The question is which share of Au replaced by Ag gives Au5Bi (R32) a density of 11.52 g/cm³, with a tolerance of 0.30 g/cm³. Runs with PBE in VASP settle it. We can run the calculation only at 0, 40, 60, 80 and 100 %.

We begin at 60 % and obtain 12.88 g/cm³. The value exceeds the target, and one point alone gives no direction. We therefore run at 40 % and find 13.94 g/cm³. A straight line through the two latest runs meets the target near 86 %. The closest setting on offer is 80 %. It returns 11.60 g/cm³. Here the result reaches the target of 11.52 g/cm³ within the tolerance, and the search ends.